The aim is to find which of 14 crystals that contain hafnium has a band gap of 2.393 eV, within 0.030 eV, calculating one candidate at a time with PBE0@PBE in GPAW 26.7.0. These results rest on structures relaxed earlier with r2SCAN+D3(BJ).

Each candidate comes with a known mean atomic mass, listed here.

```
candidate   structure  mean atomic mass (u)
Hf2Se3S            Pm                104.33
Hf3Se5S          P31m                106.93
HfPtSe2S2          Pm                 99.27
HfSn2SeS5        P3m1                 72.80
HfS2        CdI2 type                 80.87
HfSeS              Cm                 96.51
HfSe2       CdI2 type                112.14
Hf4SeS7          P3m1                 84.78
HfSnSe2S2        P3m1                 86.54
HfS3           P2_1/m                 68.67
ZrHf2Se4S2         Cm                 92.02
HfPtSe2S2        P3m1                 99.27
ZrHf3Se8         C2/m                104.87
ZrHf4Se10        C2/m                106.33
```

For crystals that contain hafnium, earlier results indicate that band gap mostly falls where mean atomic mass is higher. The search uses this to pick candidates.

The first candidate is HfSnSe2S2, with a band gap of 2.011 eV. The value lies below the target. A candidate with a lower mean atomic mass is needed. HfS3, at 68.67 u, gives 2.724 eV. Joining the last two results by a straight line gives a mean atomic mass of about 76.97 u. HfS2, with 80.87 u, is nearest among those left and yields 2.607 eV. Too high. Next is Hf4SeS7, whose mean atomic mass of 84.78 u is higher, with a result of 2.069 eV. Closest so far is HfS2, at 2.607 eV. Based on the results and the search rule, the wanted mean atomic mass lies between 80.87 u and 84.78 u, but none of the candidates still untried falls there. The search is therefore closed without a match.